The question is at which pressure the band gap of NaCl (rock salt) reaches 6.94 eV, to within 0.05 eV. Calculations with VASP 6.6.1 at the SCAN level are used to answer it. Calculations are, however, available only at 0, 2, 4, 6 and 8 GPa, so the answer must be drawn from these settings alone.

At 4 GPa, the calculation yields 6.58 eV.

The value falls short of the target. Since one run alone does not reveal the direction of change, a further calculation is performed at 8 GPa, yielding 6.97 eV. This falls within the tolerance, and the search concludes after two runs.